**FeNiPdPt (Pmmm): Fermi velocity against strain along [010] under uniaxial stress**

The question is what strain along [010] under uniaxial stress brings the Fermi velocity of FeNiPdPt (Pmmm) to 3.16 ×10⁵ m/s, give or take 0.01 ×10⁵ m/s. It is settled by PBE calculations in SIESTA. Calculations are limited to -1, 0, +1 and +2 %.

Starting at 0 %, the value comes out at 3.23 ×10⁵ m/s. That is too high, and one run does not show which way to go. A second run at −1 % gives 3.25 ×10⁵ m/s. The last step went the wrong way. Next is +1 %, on the other side, which gives 3.20 ×10⁵ m/s. On a linear estimate the target lies at about +2.6 %. The nearest setting that can be used is +2 %. It gives 3.17 ×10⁵ m/s. +2 % is the answer, with 3.17 ×10⁵ m/s. In total the search used four runs.